## Selecting from crystals that contain lithium by formation energy

Among 11 crystals that contain lithium, the search is for one with a formation energy of -0.76 eV/atom within 0.09 eV/atom, using PBE calculations in VASP, one candidate at a time.

Listed below is the mean nearest-neighbour distance of every candidate, as obtained in earlier calculations.

| candidate | mean nearest-neighbour distance (Å) |
|---|---|
| LiGaTe2 (R-3m) | 2.90 |
| LiMgVO4 (Cmcm) | 1.81 |
| Li2TaNbO6 (Fm-3m) | 2.14 |
| LiCdAg2 (Heusler) | 2.86 |
| Li7AgO4 (P-43m) | 2.05 |
| Li2Mg3As2S (P4/mmm) | 2.61 |
| Li3PSeS3 (Amm2) | 2.24 |
| Li2TiCu2S4 (Cm) | 2.32 |
| LiIn2Cu3 (P-3m1) | 2.55 |
| LiTlSnAs2 (P-4m2) | 2.81 |
| LiNbO3 (P4/mbm) | 2.06 |

In earlier results for crystals that contain lithium, the formation energy is mostly higher where the mean nearest-neighbour distance is larger. This is used to choose the next candidate.

1. A first calculation, for Li2TiCu2S4, yields a formation energy of -0.97 eV/atom.
2. Too low. Next comes Li2Mg3As2S, whose mean nearest-neighbour distance is larger, at 2.61 Å, and its result is -0.76 eV/atom.

Here the search stops, since this crystal meets the target within the tolerance.